**Search among point defects in crystals that contain arsenic for a specified change in volume per atom**

The question addressed here is which of 11 point defects in crystals that contain arsenic reaches a change in volume per atom of 0.7 %, with a tolerance of 0.1 %. It is answered by calculating the change in volume per atom with PBE in the unnamed code, candidate by candidate. For each candidate, the distance to the site's neighbours is available from earlier work and appears in the table below.

| candidate | crystal structure | defect | mean distance to neighbours (Å) |
|---|---|---|---|
| AlInBiAs | R3m | Se-doped, cell of 28 atoms | 2.7715 |
| AlTlAsP | R3m | Sn-doped, cell of 32 atoms | 2.6017 |
| Al2In6AsN7 | Cm | Ge-doped, cell of 32 atoms | 1.9443 |
| Cd3As2 | P4_2/nmc | P-doped, cell of 40 atoms | 2.5733 |
| Al4Ga4Sb5As3 | Cm | Hg-doped, cell of 32 atoms | 2.7304 |
| Fe4AsP | P4mm | Ge-doped, cell of 24 atoms | 2.4570 |
| Sn4As3P | Pm-3m | Al-doped, cell of 32 atoms | 2.7239 |
| GaCoCuAs | Pmn2_1 | Hg-doped, cell of 32 atoms | 2.7736 |
| Mn2AlAs | P2_1 | 12.5% Si | 2.6990 |
| CrNiAs | P-62m | Si-doped, cell of 27 atoms | 2.3930 |
| In3AsP2 | P3m1 | Sb-doped, cell of 24 atoms | 2.7914 |

In earlier results for point defects in crystals that contain arsenic, those with a larger distance to the site's neighbours have, for the most part, a larger change in volume per atom. The selection of candidates takes this into account. Se-doped AlInBiAs is taken as the starting candidate, and its change in volume per atom is found to be 1.5 %. That is too high, so the next candidate has a smaller distance to the site's neighbours: Sn-doped AlTlAsP, at 2.6017 Å. It gives 0.5 %. This lies below the target. With its larger distance to the site's neighbours of 2.6990 Å, Mn2AlAs with 12.5% Si is calculated next and gives -0.8 %. The calculation for Mn2AlAs with 12.5% Si does not follow the rule of thumb, as the result moves away from the target. Other factors besides the distance to the site's neighbours therefore play a part, and further candidates are examined. With the value too low, Hg-doped Al4Ga4Sb5As3 is chosen next for its larger distance to the site's neighbours of 2.7304 Å. The calculation returns 0.8 %. The deviation from the target is within the tolerance, which identifies this crystal as the one sought.